**Si (diamond): solving for the pressure at a wanted density**

The aim is the pressure at which Si (diamond) has a density of 2.46 g/cm³ (tolerance 0.01 g/cm³). Runs were done with PBEsol in VASP 6.6.1. The setting can only take the values 0, 2, 4, 6 and 8 GPa.

I began at 0 GPa and got 2.32 g/cm³. The last value is too low, and pressure raises the density. The next setting is therefore 4 GPa, with a result of 2.42 g/cm³. Fitting a line through the last two results puts the target near 5.6 GPa. I ran the nearest setting, 6 GPa: 2.46 g/cm³. This meets the target within the tolerance. Total: three runs.